The task is to find the share of S replaced by Te at which HfSnSe2S2 (C2) has a lattice parameter b of 10.621 Å, within 0.030 Å. I use r2SCAN calculations in VASP for it. Keep in mind that the setup allows 0, 25, 50, 75 and 100 % and nothing else.

I start at 100 % and get 11.139 Å. The first run was made at an extreme of the available settings, and the value obtained was too high. Only the settings on one side therefore remain, and 50 % is taken next. It gives 10.953 Å.

Since the last step goes the right way without getting there, I try 25 %, further on, and get 10.688 Å. That is the right direction, but not yet far enough. At 0 %, further on, I get 10.556 Å. Although 10.621 Å falls between the results for the neighbouring settings 0 % and 25 %, neither of them comes within the tolerance, so the search ends without a match. Of the two, 0 % comes closest with 10.556 Å, and interpolating linearly between them puts the target near 12 %.